Search among crystals with the wurtzite structure for a given elastic constant C33

This search looks for an elastic constant C33 of 1041.74 GPa, within 20.00 GPa, among 12 crystals with the wurtzite structure. Each candidate is calculated in turn, using PBEsol in the unnamed plane-wave code.

Earlier calculations give the volume per atom of every candidate. The values are listed below.

```json
[
  {"candidate": "GaN", "volume per atom (Å³)": 11.37},
  {"candidate": "TaN", "volume per atom (Å³)": 12.77},
  {"candidate": "InN", "volume per atom (Å³)": 15.48},
  {"candidate": "CuO", "volume per atom (Å³)": 10.96},
  {"candidate": "AlP", "volume per atom (Å³)": 20.46},
  {"candidate": "MgO", "volume per atom (Å³)": 11.86},
  {"candidate": "CdSe", "volume per atom (Å³)": 28.13},
  {"candidate": "BN", "volume per atom (Å³)": 5.88},
  {"candidate": "AlAs", "volume per atom (Å³)": 22.84},
  {"candidate": "GaP", "volume per atom (Å³)": 20.10},
  {"candidate": "CdS", "volume per atom (Å³)": 24.71},
  {"candidate": "GePb", "volume per atom (Å³)": 31.50}
]
```

In earlier results for crystals with the wurtzite structure, the volume per atom and the elastic constant C33 mostly move in opposite directions. A larger volume per atom points to a lower elastic constant C33. This guides the search. Candidate 1 is GaN, with a result of 381.43 GPa. This falls short. The next candidate, BN, has a smaller volume per atom of 5.88 Å³. Its result is 1046.78 GPa. The search is complete. This is the crystal it was looking for.